The question was at which biaxial strain in the (001) plane CrMoGe2S2 (P2/m) would have a maximum atomic spin moment of 1.302 μB, to within 0.004 μB. Calculations with PBEsol in the unnamed code were used to answer it. Because runs were possible at -3, -1.5, 0, +1.5 and +3 % only, the search was restricted to this set of settings.

The first setting tried was 0 %, and the result was 1.319 μB. The value was above the target. Since one run could not show the direction, a second run was made at +1.5 %, which gave 1.350 μB. From a straight line through the two most recent runs, the target lay at about -0.8 %. The next run was made at -1.5 %, the nearest available setting, and gave 1.299 μB. This was within the tolerance of the target, so the search ended.